At which pressure does the density of states near the Fermi level of Ti (bcc) reach 1.844 states/eV per atom, within 0.020 states/eV per atom? Calculations with PBE in VASP 6.6.1 answer this question. At present, runs can be set up at 0, 5, 10 and 20 GPa only.

The search begins at 0 GPa, which gives 2.305 states/eV per atom.

Because the opening run already used the outermost setting and came out too high, the search could move in one direction only. The next run used 5 GPa, with the result 2.156 states/eV per atom.

Drawing a straight line through the last two results puts the target near 15.5 GPa, so the next run is at 20 GPa. It gives 1.834 states/eV per atom.

This lies within the tolerance, and the search ends here.